# CdHgSeS (P3m1): determination of the biaxial strain in the (0001) plane that yields a target maximum zone-centre phonon frequency without LO shift

The biaxial strain in the (0001) plane at which the maximum zone-centre phonon frequency without LO shift of CdHgSeS (P3m1) equals 351 cm⁻¹ within 1 cm⁻¹ is sought. Calculations are carried out with Stillinger-Weber in LAMMPS 22 Jul 2025. Runs are possible at the following settings only: -3, -2, -1 and 0 %.

A first calculation at 0 % yields 345 cm⁻¹. The first run was made at the extreme setting of the range, and the value obtained there was too low. Only settings on one side remain, so -1 % is run next. It gives 348 cm⁻¹.

A linear estimate places the target at about -2.0 %. Since -2 % is the nearest setting available, the next run is made there, with a result of 351 cm⁻¹. The search therefore ends, the target of 351 cm⁻¹ having been reached within the tolerance after three runs.